Aluminium-doped crystals: a search by substitution energy

Goal: a substitution energy of -1.02 eV, within 0.20 eV. Candidates: 11 aluminium-doped crystals. Method: PBEsol in the unnamed code, one candidate per run.

The table below gives the change in volume per atom for each candidate. The values come from earlier calculations.

| candidate | crystal structure | defect | change in volume (%) |
|---|---|---|---|
| FeCoNiPt | Pmmm | Al-doped, cell of 32 atoms | 0.61 |
| W | bcc | Al-doped, cell of 32 atoms | -0.25 |
| SrPt3P | P4/nmm | Al-doped, cell of 30 atoms | 0.20 |
| Ru2B3 | P6_3/mmc | Al-doped, cell of 40 atoms | 2.47 |
| Hf3SiO8 | Immm | Al-doped, cell of 48 atoms | 1.03 |
| Si5SnC6 | Cm | Al-doped, cell of 48 atoms | -1.40 |
| Mg3ZnO4 | Pm-3m | Al-doped, cell of 64 atoms | 0.51 |
| Cd4Te3S | Pmm2 | Al-doped, cell of 32 atoms | -0.12 |
| W2Mo3Si3 | Ibam | Al-doped, cell of 32 atoms | 0.53 |
| YGaO3 | Pnma | Al-doped, cell of 40 atoms | -0.85 |
| BaCu3O4 | Cmmm | Al-doped, cell of 32 atoms | -0.33 |

We choose by change in volume per atom. For aluminium-doped crystals, a larger change in volume per atom has mostly gone with a higher substitution energy.

We begin with Al-doped Mg3ZnO4 and get -1.76 eV.

That is too low. So a crystal with a larger change in volume per atom is next: Al-doped Hf3SiO8, with 1.03 %. It gives 0.82 eV.

Linear estimate for the change in volume per atom: about 0.66 %. Nearest remaining candidate: Al-doped FeCoNiPt, with 0.61 %. Result: -1.48 eV.

Step back over the results. The rule and the values so far bound the change in volume per atom from 0.61 % to 1.03 %. No untried candidate fits inside these bounds. Best value reached: -1.48 eV, for Al-doped FeCoNiPt. Runs made in total: three runs.